Problem: at which strain along [110] under uniaxial stress does the volume per atom of AuRhPb4 (I422) reach 23.260 Å³, within 0.010 Å³? We answer this with PET-OMAD-S calculations in UPET 0.3.1. Calculations are available only at the following settings: -1.6, -0.8, 0, +0.8 and +1.6 %.

The first run, at +1.6 %, gives 23.501 Å³. Physics tells us that stretching a crystal usually gives it more volume. With the current value too high, the search moves to 0 %, which gives 23.377 Å³. Fitting a straight line to the last two results puts the target at roughly -1.51 %. Running at -1.6 %, the nearest setting, gives 23.265 Å³. With this result inside the tolerance, the search ends after three runs.